Screening crystals that contain gallium for a given minimum direct gap

The aim is to find, among 11 crystals that contain gallium, one with a minimum direct gap of 2.1 eV to within 0.1 eV. Each candidate is calculated in turn with PBE+D3(BJ) in VASP 6.6.1. The crystal structures had been relaxed with PBE before these calculations. For every candidate, the mean atomic mass is known beforehand and given below.

\begin{tabular}{lr}
\hline
candidate & mean atomic mass (u) \\
\hline
Al2GaAs3 (Imm2) & 58.08 \\
GaInCdO4 (R3m) & 51.56 \\
MgGaInO4 (R3m) & 38.98 \\
K3GaTe3 (P2\_1/c) & 81.40 \\
Ga3As2P (P3m1) & 65.00 \\
AlGaO3 (R-3c) & 28.94 \\
Al3GaO6 (R-3) & 24.67 \\
Ca4LiGaAs4 (Cm) & 53.67 \\
AlGa2BAs4 (Pm) & 59.62 \\
Ga2O3 (R-3c) & 37.49 \\
NaGaSe2 (I4/mcm) & 62.66 \\
\hline
\end{tabular}

Earlier results for crystals that contain gallium show that those with a higher mean atomic mass mostly have a smaller minimum direct gap. This guides the choice of candidates. Starting with Ga2O3, we obtain 2.6 eV. To bring the value down, the next candidate has a higher mean atomic mass. This is MgGaInO4 at 38.98 u, giving 2.1 eV. This crystal falls within the tolerance and is therefore the match. The search took two runs.